**Locating the strain along [0001] under uniaxial stress at which TiTaNb2Co8 (P3m1) attains a prescribed volume per atom**

This section follows a search for the strain along [0001] under uniaxial stress that gives TiTaNb2Co8 (P3m1) a volume per atom of 12.58 Å³, within 0.01 Å³, the volume per atom being calculated with PET-OMat-S in UPET. At our disposal are runs at the settings 0, +0.5, +1 and +1.5 % and at no others, and it is within this set that the answer has to be found.

At 0 %, the starting point, the result is 12.54 Å³.

It is known that stretching a crystal usually gives it more volume. With the current value too low, this fixes the side on which the search must continue, and the run with +0.5 % returned 12.58 Å³.

With this value inside the tolerance, the search comes to an end.